We looked for the thickness of a film with (001) faces that brings the mean nearest-neighbour distance of CaSe (rock salt) to 2.946 Å (tolerance 0.001 Å), calculating with PBE in Quantum ESPRESSO. The settings open to us are limited to 8.9, 11.9, 14.9 and 17.9 Å.

We started at 11.9 Å, which gives 2.941 Å.

That is too low, and one run does not show which way to go, so we tried 8.9 Å next, which gives 2.936 Å.

This went in the wrong direction. Turning to the other side, the run at 14.9 Å gives 2.946 Å.

This is close enough to 2.946 Å, and the search ends after three runs.